A target effective electron mass of 0.42 mₑ, with a tolerance of 0.01 mₑ, is set for W4Te3Se5 (P3m1). The required biaxial strain in the (0001) plane is located by calculations with PBE+D3(BJ) in VASP 6.6.1. No settings other than -3.6, -2.4, -1.2 and 0 % can be used for runs.

A value of 0.38 mₑ results from the initial run at −3.6 %. −1.2 % was chosen next and gave 0.45 mₑ. It was selected because the first run, made at an extreme setting, gave a value that was too low, which leaves only the settings on one side. By linear estimate, the target should be reached at about −2.2 %. The next run is therefore made at −2.4 %, which gives 0.42 mₑ. The result is close enough to 0.42 mₑ, so the search is ended. In total, three runs were made.